**How to screen crystals that contain hafnium for a target formation energy**

Here we look for a crystal with a formation energy of -1.071 eV/atom, within 0.060 eV/atom, among 11 crystals that contain hafnium. One candidate at a time is calculated with PBEsol using VASP 6.6.1.

Since the mean nearest-neighbour distance of each candidate was calculated earlier, we can list it right away:

```
candidate,mean nearest-neighbour distance (Å)
ZrHf2B2C (P3m1),2.34
HfSi5N8 (Pm),1.75
Hf2SnPb3O9 (P4mm),2.14
HfTaSiC (R3m),2.33
Hf6Ga2W (P-62m),2.79
HfNb2Mo2N5 (I4mm),2.16
HfAl3 (I4/mmm),2.81
ZrHf3CN3 (Pm),2.26
HfNb3B8 (P6/mmm),2.01
HfTi3Se8 (C2/m),2.51
Zr2HfN3 (P6_3/mmc),2.26
```

Since earlier results for crystals that contain hafnium show that a larger mean nearest-neighbour distance mostly comes with a higher formation energy, the mean nearest-neighbour distance gives us a hint about where to look. Starting with ZrHf3CN3, the calculation yields -1.667 eV/atom. This is too low, so a crystal with a larger mean nearest-neighbour distance is taken next: HfTi3Se8, with 2.51 Å. It gives -1.054 eV/atom. Here we have found the crystal we wanted, after two runs.